The task is to find, among 14 crystals that contain titanium, one with a formation energy of -0.9983 eV/atom within 0.0600 eV/atom. The formation energy is calculated with PET-MAD-S 1.6 in UPET, candidate by candidate. Known volume per atom of the candidates, from earlier calculations:

| candidate | volume per atom (Å³) |
|---|---|
| HfTi3Si2Ge2 (Pm) | 16.0 |
| Hf2Ti2C3N (R3m) | 11.2 |
| HfTiGe2 (Pmma) | 17.2 |
| HfTiH4 (R-3m) | 8.0 |
| Hf2TiVSi8 (Cm) | 14.8 |
| Ti3TaC4 (Pm-3m) | 10.5 |
| Zr4TiC5 (C2/m) | 12.6 |
| ZrTi2VC4 (C2/m) | 10.7 |
| Hf2Ti2CN3 (Cm) | 10.8 |
| Zr2HfTiN4 (Cmme) | 11.4 |
| TiTaGe2 (P4mm) | 16.6 |
| ZrHfTi2N4 (P2/m) | 10.7 |
| Ti2VCN2 (C2/m) | 9.4 |
| TiRuMo2N2 (Imm2) | 11.7 |

Among crystals that contain titanium, a larger volume per atom has mostly gone with a higher formation energy in earlier results, and the choice follows this.

Starting with ZrTi2VC4, we obtain a formation energy of -0.8750 eV/atom. Since the value is too high, we pick Ti3TaC4, whose volume per atom is smaller at 10.5 Å³. The result is -1.0206 eV/atom. This crystal fits the target within tolerance, so the search stops here.